At which strain along [1-100] under uniaxial stress does GaIn3Te2Se2 (P3m1) reach a volume per atom of 30.760 Å³, within 0.030 Å³? This is answered with r2SCAN+rVV10 calculations in the unnamed plane-wave code. Only the settings -4.5, -3, -1.5 and 0 % are available for calculation.

A first calculation at 0 % gives 31.218 Å³. The last result was too high. The relevant physical fact is that stretching a crystal usually gives it more volume. Accordingly, -3 % was chosen next. This run gave 30.775 Å³. With 30.775 Å³, the run at -3 % meets the target of 30.760 Å³. The search used two runs.